### Searching crystals that contain germanium for a wanted electronic permittivity

Which of these 10 crystals that contain germanium has an electronic permittivity of 4.261, within 0.200? The electronic permittivity is calculated with PBEsol in the unnamed plane-wave code, one candidate at a time.

Earlier calculations give the band gap of each candidate, listed below.

```
candidate         band gap (eV)
Ge3N4 (I-43d)               1.8
La2SiGeO7 (Cm)              4.3
MgGeN2 (R-3m)               2.4
Cs2GeF6 (Fm-3m)             6.3
ZrSi4GeN8 (Pm)              2.5
Zn4Si3GeO12 (R3)            3.1
Ge2SnC3 (Imm2)              1.3
TiGe3O8 (P-4m2)             3.5
SiGe4SnN8 (C2/m)            1.4
GeS2 (I-42d)                2.4
```

For crystals that contain germanium, earlier results point to a rule: a larger band gap usually means a lower electronic permittivity. That guides the choice of candidates.

A first calculation for SiGe4SnN8 gives an electronic permittivity of 6.923. Since that is too high, we pick TiGe3O8, whose band gap is larger at 3.5 eV. Its result is 2.538. Going by a linear estimate through the last two results, the target needs a band gap of about 2.7 eV. Next is ZrSi4GeN8, closest at 2.5 eV, which gives 5.152. A straight line through the last two results puts the target at a band gap of about 2.8 eV. Of the crystals left, Zn4Si3GeO12 comes nearest (3.1 eV) and gives 4.226. This is the crystal the search was after, found after four runs.